# Screening of films with (010) faces for a target electron affinity

To identify a crystal with an electron affinity of 3.901 eV (tolerance 0.050 eV) among 11 films with (010) faces, SCAN calculations were run in VASP for one candidate at a time. Structural relaxation had been carried out beforehand with r2SCAN, and those structures were used without change. For each candidate, the band gap was already available from earlier calculations and is listed here.

| candidate | crystal structure | film | band gap (eV) |
|---|---|---|---|
| AlGa2As2P(010) | Cm | 5.9 Å | 0.6 |
| In3SbAsP(010) | Cm | 8.9 Å | 1.1 |
| SiSn(010) | Imm2 | 11.1 Å, H-capped | 0.9 |
| InAgS2(010) | Pna2_1 | 4.1 Å | 2.3 |
| LiGaO2(010) | Pna2_1 | 9.6 Å | 3.3 |
| AlIn2AsP2(010) | Cm | 6.2 Å | 0.9 |
| Ge2SnN4(010) | P2_1/m | 8.0 Å | 0.4 |
| Si3Ge(010) | Pmc2_1 | 20.1 Å, H-capped | 0.8 |
| Cd3SeS2(010) | Imm2 | 12.6 Å | 1.6 |
| AlIn2As2P(010) | Imm2 | 18.7 Å | 1.2 |
| LiInSe2(010) | Pna2_1 | 12.6 Å | 2.2 |

For films with (010) faces, previous results indicated that a larger band gap was mostly accompanied by a smaller electron affinity. This trend was used to choose the next candidate.

For AlIn2AsP2(010), the first crystal calculated, the result was 4.637 eV. The next candidate, InAgS2(010), was chosen for its larger band gap of 2.3 eV, because the previous value was too high. It gave 3.877 eV. This value agreed with the target of 3.901 eV within the tolerance, and the crystal was taken as the one sought.